Calculations with PBEsol, run in VASP 6.6.1, can tell us at which pressure the volume per atom of CsLaMoO5 (P4/nmm) comes to 16.280 Å³, within a tolerance of 0.200 Å³. It helps to keep in mind that the calculations cover just 0, 3, 6 and 9 GPa, and nothing beyond these settings.

Starting at 0 GPa, the calculation returns 18.584 Å³. The value so far is too high. Since pressure lowers the volume per atom, the next setting to try is 3 GPa, on the side this points to. It gives 17.167 Å³. A straight line through the last two runs reaches the target at about 4.9 GPa. The nearest available setting is 6 GPa, which gives 16.234 Å³. This result is within the tolerance, which brings the search to an end.